The question addressed was which of 13 films that contain tungsten attains a surface energy of 2.16 J/m², within 0.10 J/m². The surface energy was calculated successively for single candidates, using LDA with Quantum ESPRESSO 7.5. Values of mean nearest-neighbour distance from earlier calculations are collected below for all candidates.

| candidate | crystal structure | film | mean nearest-neighbour distance (Å) |
|---|---|---|---|
| WAs(110) | I4_1md | 5.9 Å | 2.5008 |
| MnW3(0001) | R-3m | 4.5 Å | 2.4130 |
| WMoN2(11-20) | P6_3/mmc | 5.6 Å | 2.0579 |
| WMoSi4(100) | C2/m | 15.6 Å | 2.5436 |
| WMo4(110) | I4/m | 14.8 Å | 2.6351 |
| TiTaWMo(010) | Cmm2 | 9.1 Å | 2.6653 |
| TiWCN(11-20) | P3m1 | 5.7 Å | 2.0205 |
| WMoC2S2(010) | Cm | 5.6 Å | 1.8944 |
| TaW3(110) | Fm-3m | 4.5 Å | 2.5962 |
| Nb2W3Mo2(001) | C2/m | 14.0 Å | 2.6371 |
| WMo(100) | Cmmm | 10.9 Å | 2.6444 |
| WPbO4(001) | I4_1/a | 8.7 Å | 1.9060 |
| Sr2MgWO6(100) | I4/m | 8.2 Å | 1.9696 |

The selection is guided by earlier results for films that contain tungsten, in which a larger mean nearest-neighbour distance mostly went with a higher surface energy.

For TiWCN(11-20), calculated first, the result was 3.58 J/m².

Since the last result was too high, a candidate with a smaller mean nearest-neighbour distance was taken. For WMoC2S2(010) (1.8944 Å), 0.15 J/m² was obtained.

A linear estimate from the last two results indicated a mean nearest-neighbour distance of about 1.9683 Å. The nearest remaining candidate, Sr2MgWO6(100) (1.9696 Å), yielded 1.61 J/m².

The search was stopped after three runs. As follows from the results collected and the rule applied, the wanted crystal should have a mean nearest-neighbour distance between 1.9696 Å and 2.0205 Å. No candidate in this interval remains to be tried. Of the values obtained, 1.61 J/m² for Sr2MgWO6(100) came closest to 2.16 J/m².